Selecting from crystals that contain zinc by transverse speed of sound

Among 11 crystals that contain zinc, the search looks for a transverse speed of sound of 1.709 km/s, within 0.030 km/s. Each candidate receives its own calculation with Stillinger-Weber in LAMMPS. The following table gives the volume per atom of each candidate from earlier calculations.

| candidate | structure | volume per atom (Å³) |
|---|---|---|
| ZnCd3Te3Se | R3m | 30.878 |
| Zn5HgSe3S3 | P3m1 | 22.254 |
| Zn3CdHg2Se6 | Cm | 25.245 |
| Zn3HgTe2Se2 | Pmm2 | 26.780 |
| Zn3Cd2Te3Se2 | Cm | 28.035 |
| Zn5Te2Se2S | Cm | 24.527 |
| Zn4HgS5 | I-4m2 | 20.776 |
| ZnCd3HgTe5 | Cm | 32.723 |
| ZnCd3HgSe5 | Cc | 26.730 |
| Zn5CdSe4S2 | R3 | 22.563 |
| ZnCd3Hg4Te8 | Cm | 33.087 |

In earlier results for crystals that contain zinc, the transverse speed of sound is mostly lower when the volume per atom is larger. The candidates are chosen with this in mind. A calculation for ZnCd3Te3Se, the first candidate, gives a transverse speed of sound of 1.952 km/s. The result exceeds the target. The search moves to a larger volume per atom and takes ZnCd3Hg4Te8 (33.087 Å³), which gives 1.571 km/s. By a linear estimate, the target corresponds to a volume per atom of about 32.287 Å³. Of the candidates left, ZnCd3HgTe5 with 32.723 Å³ comes closest and returns 1.729 km/s. This crystal is the one the search looks for, so the search stops here.